Biaxial strain in the (0001) plane and the volume per atom of Y2O3 (P-3m1)

In this example, runs with PBEsol in VASP are made at different settings of biaxial strain in the (0001) plane until the volume per atom of Y2O3 (P-3m1) lies within 0.010 Å³ of 13.520 Å³. Calculations are available only at the following settings: 0, +0.8, +1.6 and +2.4 %.

A first calculation at 0 % gives 13.250 Å³.

Result so far: too low. Physical basis for the next step: stretching a crystal usually gives it more volume. Next setting: +1.6 %, giving 13.430 Å³.

A straight line through the last two runs reaches the target at about +2.40 %. The nearest available setting is +2.4 %, which gives 13.514 Å³.

The result lies within the tolerance of the target value, and the search stops after three runs.